Finding a crystal with a chosen density among crystals that contain aluminium

The goal is a density of 4.06 g/cm³, within 0.09 g/cm³, found among 12 crystals that contain aluminium. The density of each candidate is calculated in turn with PBE in VASP 6.6.1.

The table below gives the mean atomic mass of each candidate, which is known beforehand.

\begin{tabular}{lrr}
\hline
candidate & structure & mean atomic mass (u) \\
\hline
LaAl2Cl & P6/mmm & 57 \\
Al2O3 & P1 & 20 \\
AlB2H2 & Cmmm & 10 \\
BeAl & WC type & 18 \\
Al3SiSe4 & Cm & 53 \\
Al2OsN3 & R-3m & 48 \\
Al5As & Pmm2 & 35 \\
Al2As5 & P3m1 & 61 \\
Al6Pt & P6/mmm & 51 \\
Al2Cu & R3m & 39 \\
KAlAs3 & P6\_3/mmc & 58 \\
Al4Ir & P6/mmm & 60 \\
\hline
\end{tabular}

In earlier results for crystals that contain aluminium, the density was mostly higher where the mean atomic mass was higher. This helps decide which candidate to try.

1. The first candidate is LaAl2Cl. Its density comes out at 3.50 g/cm³.
2. The last result sits below the target. Next comes Al4Ir, with its higher mean atomic mass of 60 u, and it gives 4.51 g/cm³.
3. That is above the target. A crystal with a lower mean atomic mass should help, so KAlAs3 (58 u) is next, giving 4.02 g/cm³.

That matches 4.06 g/cm³ within the tolerance, so this is our crystal.